What we set out to find was the biaxial strain in the (001) plane that brought the volume per atom of Nb3Sn (Pm-3n) to 19.29 Å³ within 0.03 Å³, using r2SCAN calculations in VASP. Only the settings 0, +1, +2 and +3 % are admissible for the calculations.

To begin with we ran at 0 %, and the result was 18.64 Å³. Since stretching a crystal usually gives it more volume, and our value was too low, we went to +1 % next. It came out at 18.77 Å³. The direction was right, but we had not gone far enough. We continued to +2 %, which came out at 19.02 Å³. A straight line through the last two runs reached the target at about +3.1 %. The nearest setting available was +3 %, and it gave 19.29 Å³. That landed within the tolerance, which ended the search.